The task is to find the share of Zr replaced by Ti at which the lattice parameter a of Zr2HfCN2 (I4mm) reaches 4.508 Å, within 0.010 Å. PBE calculations in VASP provide the answer. We can run calculations only at 0, 25, 50, 75 and 100 %.

The first run, at 0 %, gives 4.608 Å. The search opens at the extreme end of the range, and the result there is too high. That leaves settings on one side only. We run 25 % next and obtain 4.568 Å.

The direction is right and the step too small. A run further on, at 50 %, yields 4.505 Å. This lies within the tolerance around the target of 4.508 Å, so the search stops after three runs.